# Tuning of CuO (P4_2/mmc) toward a target strain normal to the plane by means of the biaxial strain in the (001) plane

For CuO (P4_2/mmc), the biaxial strain in the (001) plane is sought at which a strain normal to the plane of -1.171 % is obtained, with a tolerance of 0.100 %. All runs were carried out with PET-OMAD-S in UPET 0.3.1. Only the settings -1.5, -0.75, +0.75 and +1.5 % could be sampled in the runs.

At -1.5 %, a value of 1.262 % is obtained. Because a crystal that is stretched in a plane usually gets thinner across it, and the current value is too high, the search was moved to +0.75 %. There, -0.612 % was obtained. The straight line through the two latest values crosses the target at roughly +1.42 %. Accordingly, +1.5 % is chosen as the nearest available setting, and -1.206 % is obtained. Since the deviation from -1.171 % is within the tolerance, this setting was accepted and the search was terminated after three runs.